This section seeks the biaxial strain in the (010) plane at which TiSi2 (Fddd) attains a mean nearest-neighbour distance of 2.4707 Å, to within 0.0070 Å, using SevenNet-l3i5 as implemented in SevenNet. Calculations are available only at -3, -1.5, 0, +1.5 and +3 %, so the answer can be given only in terms of these settings.

The first setting tried is 0 %, which gives 2.5402 Å. The present value is too high. Given that stretching a crystal usually moves its atoms apart, the appropriate step is towards −3 %, and the run at that setting returned 2.4714 Å. No further calculation is required, as this result already lies within the tolerance.